The question here is at which thickness of a film with (110) faces the electron affinity of Ge2N2O (Cmc2_1) comes within 0.010 eV of 4.631 eV. I answered it with PBEsol calculations in Quantum ESPRESSO. I can only run the calculation at the following settings: 4.9, 9.8, 14.8 and 19.7 Å.

At 9.8 Å, the first run gives 4.520 eV. Since the result is too low and one run cannot show the direction, I ran a second calculation at 4.9 Å. The result is 4.628 eV. With this result the search is finished, after two runs in total.